Target mean nearest-neighbour distance of Co3Ni2Si10 (R-3m): search over the biaxial strain in the (11-20) plane

The biaxial strain in the (11-20) plane is varied until the mean nearest-neighbour distance of Co3Ni2Si10 (R-3m) lies within 0.003 Å of 2.239 Å. The mean nearest-neighbour distance is obtained with PET-OMat-S in UPET. Only the settings -4.5, -3, -1.5 and 0 % are available for calculation.

The first run, at -3 %, gives 2.264 Å.

The last result was too high. The relevant physical fact is that stretching a crystal usually moves its atoms apart. Accordingly, -4.5 % was chosen next. This run gave 2.238 Å. This result matches the target of 2.239 Å within the tolerance. The search ends here, after two runs.